## Screening of crystals with the half-Heusler structure for a target shear modulus

A search is made among 14 crystals with the half-Heusler structure for a shear modulus of 44.42 GPa, within 3.00 GPa. One candidate at a time is calculated, with PBE in VASP. Known mean nearest-neighbour distance of the candidates, from previous calculations:

```
candidate  mean nearest-neighbour distance (Å)
HfPtSi                                    2.64
AlInCu                                    2.64
LiZnP                                     2.49
CoMoSi                                    2.40
ScPdSb                                    2.76
ScPtSb                                    2.77
CaMgGe                                    2.94
LiAgS                                     2.60
CoPtSi                                    2.42
HfPtGe                                    2.67
TiPtGe                                    2.59
LiMgSb                                    2.76
KNaSe                                     3.18
HfNiSi                                    2.50
```

Previous results for crystals with the half-Heusler structure indicate that a larger mean nearest-neighbour distance mostly comes with a lower shear modulus. Candidates were chosen with this in mind. CaMgGe is calculated first. Its shear modulus comes out as 28.56 GPa. To bring the result up, ScPdSb is calculated next, with a smaller mean nearest-neighbour distance of 2.76 Å. It gives 45.79 GPa. The crystal sought has been found.